Among 11 crystals of space group P3m1 that contain nitrogen, we want the one whose mean nearest-neighbour distance lies within 0.02 Å of 1.91 Å. We calculate the mean nearest-neighbour distance for one candidate at a time with CHGNet 0.3.0, using the chgnet package.

The mean atomic mass is already known for every candidate and is listed below.

| candidate | mean atomic mass (u) |
|---|---|
| AlIn3N4 | 53.43 |
| ZrVCN | 42.05 |
| AlBN2 | 16.45 |
| Al2GaN3 | 27.62 |
| Al3BN4 | 18.47 |
| InAlN2 | 42.45 |
| TiNbVN3 | 38.96 |
| NbCrW2N4 | 71.08 |
| GaInN2 | 53.14 |
| HfTi3Nb2N6 | 49.33 |
| Ta2V2CrN5 | 58.58 |

We rely on a trend seen earlier for crystals of space group P3m1 that contain nitrogen: where the mean atomic mass is higher, the mean nearest-neighbour distance is mostly larger as well. This helps decide which candidate comes next.

The calculation for Al3BN4, our first candidate, returns 1.76 Å. The result falls short, so we pick Al2GaN3, with a higher mean atomic mass of 27.62 u. Its result is 1.91 Å. Done after two runs: Al2GaN3 comes out at 1.91 Å, within tolerance.